## Screening of crystals of four elements for band gap

Which of 14 crystals of four elements has a band gap of 3.752 eV, to within 0.200 eV? To answer this, the band gap is calculated for individual candidates in turn, using LDA (VWN) in FLEUR MaX-R8.1. Structural relaxation was carried out in advance with PBE, not with the method used for the values reported here.

Each candidate is listed below together with its known mean atomic mass.

```
candidate,mean atomic mass (u)
Mg2SiGeO6 (R3),24.5
ScAlMgO4 (R3m),22.9
NaZnHCl2 (Pmmm),32.1
Mg2ZrSnO6 (P4/mmm),35.5
BaSrZr2O6 (P4/mmm),50.3
Nb2MoSi4Ge2 (Cm),59.9
TaInS2O2 (Cmmm),65.3
NbWCN (R3m),75.7
AlGaIn2N4 (Pm),47.8
Cd3SnSe2S2 (P3m1),84.8
CdHgSeS (R3m),106.0
CaTiBePb2 (P4/nmm),102.3
Cs2LiYCl6 (Fm-3m),57.4
ScAlGa2O6 (R3),30.7
```

Among crystals of four elements, a higher mean atomic mass has in earlier results mostly gone with a smaller band gap. The choice of candidates is guided accordingly. The initial candidate is CdHgSeS, which gives 0.000 eV. To raise the result, the next crystal has a lower mean atomic mass: BaSrZr2O6, at 50.3 u. Its calculation gives 3.140 eV. From a straight line through the previous two results, the target should lie at a mean atomic mass of about 39.4 u. The nearest remaining crystal, Mg2ZrSnO6 at 35.5 u, gives 0.569 eV. Against the expected tendency, Mg2ZrSnO6 gives a result further from the target. The mean atomic mass evidently does not determine the outcome on its own, and the search proceeds. With the result too low, a candidate with a lower mean atomic mass is selected, namely Mg2SiGeO6 at 24.5 u. It yields 4.311 eV. To lower the result, the next crystal has a higher mean atomic mass: NaZnHCl2, at 32.1 u. Its calculation gives 2.025 eV. The result lies below the target, so ScAlGa2O6 is taken next because of its lower mean atomic mass of 30.7 u. It gives 3.632 eV. The search is therefore complete, with this crystal as the result after six runs.